**Matching a target volume per atom in Si3Ge2Sn (Imm2) through the biaxial strain in the (001) plane**

Which biaxial strain in the (001) plane brings the volume per atom of Si3Ge2Sn (Imm2) to 23.60 Å³, give or take 0.07 Å³? The calculations below, done with r2SCAN in GPAW 26.7.0, settle it. As for the grid, it covers -2.4, -1.2, 0, +1.2 and +2.4 % and nothing in between, since no other settings could be run.

The first run, at 0 %, gives 23.20 Å³.
So far the result is too low, and stretching a crystal usually gives it more volume. That points to +2.4 %, and running it gave 23.88 Å³.
A straight line through the last two runs reaches the target at about +1.4 %. The nearest available setting is +1.2 %, which gives 23.55 Å³.
That is within tolerance of the target, so the search stops here.

The full list of runs, kept in the order they were carried out, is below.

\begin{tabular}{lr}
\hline
strain (\%) & volume per atom (Å³) \\
\hline
0 & 23.20 \\
2.4 & 23.88 \\
1.2 & 23.55 \\
\hline
\end{tabular}